# On the biaxial strain in the (001) plane required for a given volume per atom of Be2SiSnP4 (I-4)

The aim is to find the biaxial strain in the (001) plane at which the volume per atom of Be2SiSnP4 (I-4) equals 18.35 Å³, within a tolerance of 0.03 Å³. The calculations use PBEsol in the unnamed plane-wave code. The set of settings at which calculations were possible is limited to 0, +1, +2 and +3 %.

The first calculation, at 0 %, gives 17.95 Å³. The value obtained so far is too low. Since stretching a crystal usually gives it more volume, the next run uses +2 %, which gives 18.36 Å³. The target is thus reached within the tolerance, and the search ends here.